**Search over number of layers for a chosen ionisation energy of LiHO (P4/nmm)**

r2SCAN+D3(BJ) calculations in VASP are used to find the number of layers at which LiHO (P4/nmm) has an ionisation energy of 5.22 eV, to within 0.01 eV. The available settings are 1, 2, 3 and 5 layers, and no runs can be made at other values.

The first run, at 1 layer, gives 5.41 eV.

The first run used a setting at one end of the available range, and its value came out too high. Only settings on one side remain, so the next run uses 3 layers. It gives 5.22 eV. This is within the tolerance, so the search ends.